A surface energy of 0.614 J/m², to within 0.060 J/m², is sought among 11 films with (001) faces. One candidate at a time is calculated with PET-OMAD-S in UPET. In the following table, the mean nearest-neighbour distance known from earlier calculations is shown for each candidate.

```
candidate,crystal structure,film,mean nearest-neighbour distance (Å)
GeTe(001),rock salt,6.4 Å,2.6910
ZrSi2(001),Cmcm,7.4 Å,2.5158
Ta2O5(001),C2/c,13.4 Å,1.8789
Si2C(001),Fd-3m,6.1 Å,1.9823
PbTe(001),rock salt,9.7 Å,3.1383
YSb(001),rock salt,12.4 Å,3.0174
HfMo2Si6(001),C222,6.5 Å,2.5365
NbIrGe(001),Pnma,11.2 Å,2.5224
AgAu2Sn(001),Cmcm,9.8 Å,2.8780
YSe(001),rock salt,8.5 Å,2.7687
Pt(001),fcc,17.6 Å,2.7442
```

Among films with (001) faces, those with a larger mean nearest-neighbour distance have mostly been found to have a lower surface energy. The choice is guided accordingly.

1. The first candidate is PbTe(001), and its surface energy comes out as 0.249 J/m².
2. As the value lies below the target, YSb(001) is selected, having a smaller mean nearest-neighbour distance of 3.0174 Å. It gives 0.621 J/m².

This crystal is accordingly taken as the one that was looked for, and no further crystals are examined.